Exercise: at which pressure does the minimum optical phonon frequency of LaPd2Ge2 (I4/mmm) reach 82.0 cm⁻¹, within 0.8 cm⁻¹? We answer this with PET-MAD-S 1.6 calculations in UPET. Consider only 0, 2, 4 and 6 GPa, since runs at any other setting are not possible here.

At 0 GPa, the calculation yields 66.6 cm⁻¹. The first value is too low, and it was obtained at an end of the range. Only one direction is left. Setting 4 GPa gives 77.2 cm⁻¹. A linear estimate based on the last two runs gives about 5.8 GPa. At 6 GPa, the nearest available setting, the result is 81.8 cm⁻¹. The value is accepted. In total, three runs were made.